We ask at which volume per atom the pressure of PbO2 (fluorite) reaches 11.6 GPa, within 0.4 GPa, and answer this with PBEsol calculations in VASP. Runs are available at 11.316, 11.851, 11.926, 12.251, 12.522, 12.607, 12.734, 12.749, 12.985, 13.868, 13.94 and 14.331 Å³ and at no other settings.

Beginning at 11.316 Å³, we find 22.0 GPa. The value so far is too high. Since a smaller volume means a higher pressure, the next run moved to 11.926 Å³, which gave 10.3 GPa.

From a straight line through the last pair of results, the target should be reached near 11.858 Å³. The nearest setting available to us is 11.851 Å³, and it yields 11.4 GPa. That result lies within the tolerance, and no further runs were needed. The search took three runs in total.